This search looked for a maximum atomic spin moment of 1.461 μB, within 0.070 μB, among 8 crystals of space group Pmmm. The maximum atomic spin moment was computed candidate by candidate with PBEsol in Quantum ESPRESSO. Earlier calculations had already given the mean nearest-neighbour distance for every candidate. These values are shown in the table.

| candidate | mean nearest-neighbour distance (Å) |
|---|---|
| Fe2Co3Ni2Pt | 2.466 |
| Fe2CoNi | 2.472 |
| MnNiPdPt | 2.633 |
| Fe2CoPd | 2.445 |
| Fe2CoPt | 2.498 |
| MnAl4Co2Ni | 2.457 |
| Mn2Ni3Pt3 | 2.572 |
| Ta2NbVO8 | 1.999 |

The choice of candidates followed a trend seen in earlier results for crystals of space group Pmmm: where the mean nearest-neighbour distance was larger, the maximum atomic spin moment was mostly larger as well.

The search began with Fe2Co3Ni2Pt, which gave 2.739 μB.

Above target, so the search moved to a smaller mean nearest-neighbour distance: Ta2NbVO8 (1.999 Å) gave 1.505 μB.

The match was found here, after two runs.